# A target density among crystals that contain boron

The question is which of 16 crystals that contain boron has a density of 7.5 g/cm³, within 0.2 g/cm³. The density is calculated with PBE in Quantum ESPRESSO 7.5, one candidate at a time. For every candidate, the mean atomic mass is already available. The list follows.

```
candidate     structure  mean atomic mass (u)
AlGa3BAs5           R3m                 62.16
Ga3B2SbAs4          R3m                 65.22
Cr2FeCoMo2B4       P2/m                 45.39
AlIn2BN4          I-42m                 40.43
K2ZrB2O6           R-3m                 26.09
AlGaBN3          C222_1                 24.92
FeBC             P6_3mc                 26.22
LuTiB2O6            R-3                 34.05
W3MoB8             P3m1                 61.16
Ba3BPO7          P6_3mc                 47.15
NaBF4              Cmcm                 18.30
LaSc3B4O12          R32                 25.45
TiMn2B6            R-3m                 24.73
MnFeB              Fmmm                 40.53
In2B2PN3             Cm                 40.53
Na2ZrAlBO6          R3m                 24.64
```

Earlier results for crystals that contain boron show a trend. Those with a higher mean atomic mass mostly have a higher density. This trend guides the choice of candidates.

The first crystal tried is Cr2FeCoMo2B4, with a density of 7.8 g/cm³. This is too high. So a crystal with a lower mean atomic mass is next: MnFeB, with 40.53 u. It gives 7.5 g/cm³. This crystal meets the target. No further candidates were checked.